We seek, among 13 crystals that contain tellurium, a crystal whose maximum zone-centre phonon frequency without LO shift equals 157 cm⁻¹ to within 10 cm⁻¹, calculating the maximum zone-centre phonon frequency without LO shift of each candidate in turn with VASP 6.6.1 using PBE.

Previous calculations have established the volume per atom for each candidate, and the table that follows gathers these results.

\begin{tabular}{lrr}
\hline
candidate & structure & volume per atom (Å³) \\
\hline
ScBiTeO2 & I4mm & 18.7 \\
Be2Cd2Te3Se & R3m & 27.6 \\
CdHgTeS & P-4m2 & 31.3 \\
SbTe4 & P4/mcc & 33.9 \\
La2ZnP2Te & P-6m2 & 33.6 \\
MgZnTe2 & R3m & 32.0 \\
Sb2Te2Se & Cm & 32.8 \\
LiInTe2 & R3m & 33.8 \\
Mg4TeSe2S & P3m1 & 27.6 \\
MgZnTe2 & Pmc2\_1 & 32.0 \\
Li8Te3O & Pm-3m & 18.7 \\
SnPbTeS & R3m & 30.0 \\
Ba2TeO & R-3m & 31.7 \\
\hline
\end{tabular}

Since earlier results for crystals that contain tellurium show that those with a larger volume per atom mostly have a lower maximum zone-centre phonon frequency without LO shift, the volume per atom of each candidate offered a guide to where its maximum zone-centre phonon frequency without LO shift would lie. The search starts with Mg4TeSe2S, for which the calculation gives 350 cm⁻¹. Too high a result leads next to SbTe4, whose volume per atom of 33.9 Å³ is larger, and the calculation gives 153 cm⁻¹. This crystal is therefore the one that was sought, and the search ended there.